Calculations with optB88-vdW in SIESTA are used to find at which strain along [100] under uniaxial stress the transverse strain of Li5AgSO2 (P4/mmm) comes to 0.12 %, within 0.03 %. Runs could be performed at -1.5, -0.75, +0.75 and +1.5 % and at no other settings.

Starting at +1.5 %, the value obtained is -0.25 %. Here the value was too low, and a crystal that is stretched in one direction usually shrinks across it. The next setting chosen on that basis was +0.75 %, giving -0.13 %. A straight line through the last two runs reaches the target at about -0.81 %. The nearest available setting is -0.75 %, which gives 0.13 %. The result falls within the tolerance, which concluded the search.